An electron affinity of 1.89 eV, within 0.10 eV, was sought among 13 films with (010) faces by calculating one candidate at a time with HSE06@PBE in GPAW 26.7.0. The geometries were taken from an earlier relaxation with PBEsol.

The candidates are listed below together with their band gap, as determined in earlier calculations.

| candidate | crystal structure | film | band gap (eV) |
|---|---|---|---|
| Li2HfO3(010) | C2/c | 13.4 Å | 4.8 |
| Pb6SeS5(010) | C2/m | 12.6 Å | 1.4 |
| YTaO4(010) | P2/c | 5.4 Å | 6.6 |
| CaC2(010) | C2/c | 4.1 Å | 4.8 |
| Bi2O3(010) | P2_1/c | 12.1 Å | 3.2 |
| Ga3InN4(010) | Cm | 6.5 Å | 2.3 |
| MgZn2O3(010) | Imm2 | 14.5 Å | 3.3 |
| CaZrS3(010) | Pnma | 7.4 Å | 2.4 |
| Al2Ga2SbAsP2(010) | Cm | 4.0 Å | 2.4 |
| Zn2CdHgS4(010) | Cm | 7.9 Å | 2.8 |
| AlGa3As2P2(010) | Cm | 5.9 Å | 0.9 |
| Y2HfSiO7(010) | Cm | 9.2 Å | 5.5 |
| Mg3ZnO4(010) | C2/m | 6.0 Å | 3.2 |

Among films with (010) faces, a larger band gap has been found in earlier results to go mostly with a smaller electron affinity, and the choice of candidates was guided accordingly.

A value of 4.31 eV was obtained for the first candidate, MgZn2O3(010).

A crystal with a larger band gap was needed after this high value, and Y2HfSiO7(010), at 5.5 eV, was calculated, giving 1.48 eV.

A crystal with a smaller band gap was needed after this low value, and Li2HfO3(010), at 4.8 eV, was calculated, giving 1.86 eV.

This crystal is thus the one that was looked for, and no further candidates were calculated.